At which biaxial strain in the (001) plane does the band gap of In3Se2S (Cm) reach 0.136 eV, to within 0.040 eV? Calculations with PBE+D4 in CP2K 2026.2 answer the question. The structures themselves come from an earlier relaxation with PBE+D3(BJ). The available runs cover -3, -1.5, 0 and +1.5 % and nothing in between.

We start at −1.5 % and obtain 0.689 eV.

That is too high, and a single run does not show which way to go, so a second run follows at +1.5 %. It gives 0.157 eV. With the target reached within the tolerance, no further runs are needed. In total the search took two runs.